The task is to find which of 9 crystals that contain silicon has a longitudinal speed of sound of 5.783 km/s, within 0.050 km/s. The longitudinal speed of sound is calculated for one candidate at a time, with PET-OMat-S in UPET 0.3.1.

The table below gives the mean atomic mass of each candidate, which is already known.

| candidate | mean atomic mass (u) |
|---|---|
| Si5SnC6 (Cm) | 27.60 |
| ZrHfSiGe (P2_1/m) | 92.61 |
| Ti3PtSi4 (Pm) | 56.38 |
| WSiC2 (R3m) | 58.99 |
| Ir4SiGe (R-3m) | 144.93 |
| Zr2Hf4TiIrSi8 (Pm) | 85.07 |
| Ni7PtSi3Ge (Pm) | 63.57 |
| TaWSi2Ge2 (Amm2) | 94.37 |
| HfCo2NiSi4 (Pm) | 58.42 |

Since earlier results for crystals that contain silicon show that a higher mean atomic mass mostly comes with a lower longitudinal speed of sound, we choose the next candidate with this in mind.

For the first candidate, Zr2Hf4TiIrSi8, the calculation gives 5.453 km/s.

The value is too low. A lower mean atomic mass should help, so we take Ni7PtSi3Ge, whose mean atomic mass is 63.57 u, and obtain 4.972 km/s.

The result for Ni7PtSi3Ge moved away from the target, against the rule of thumb, so the mean atomic mass is not all that counts. The search continues nonetheless. Since the result is below the target, we turn to a crystal with a lower mean atomic mass, namely Ti3PtSi4 (56.38 u). It gives 5.821 km/s.

We have therefore found the crystal in question and can stop here.